### Finding the pressure that gives ScInN2 (R-3m) a chosen lattice parameter a

The lattice parameter a of ScInN2 (R-3m) is to reach 3.280 Å within 0.002 Å. The pressure needed is found by calculations with PBE in CP2K. Of all settings, only 0, 2, 4 and 6 GPa can be used for runs.

First run at 6 GPa gives 3.258 Å. The value so far is too low. Since pressure usually shortens the lattice parameters, the next setting is 4 GPa, which gives 3.269 Å. A straight line through the last two results points to about 2.0 GPa. The nearest setting, 2 GPa, gives 3.279 Å. That matches 3.280 Å within tolerance, and the search stops here, after three runs.